# Mg4ZrSnO8 (P2/m): finding the biaxial strain in the (001) plane that gives the wanted band gap

At which biaxial strain in the (001) plane does the band gap of Mg4ZrSnO8 (P2/m) reach 5.23 eV, within 0.04 eV? I answered this with HSE06@PBE calculations in GPAW. All structures come from an earlier relaxation with r2SCAN. I have 0, +1.5, +3 and +4.5 % to choose from when setting up runs, and nothing in between.

I began with 0 % and got 5.32 eV. Since the starting setting was already an extreme one and the result was too high, I could only move in one direction. The next run, with +3 %, gives 4.90 eV. The runs at 0 % and +3 % bracket the target. At +1.5 %, which lies between them, the result is 5.11 eV. I stopped here without a setting that works. The neighbours 0 % and +1.5 % give results on either side of 5.23 eV, and neither falls within the tolerance. 0 % comes closest with 5.32 eV. Interpolating linearly between them gives about +0.6 %.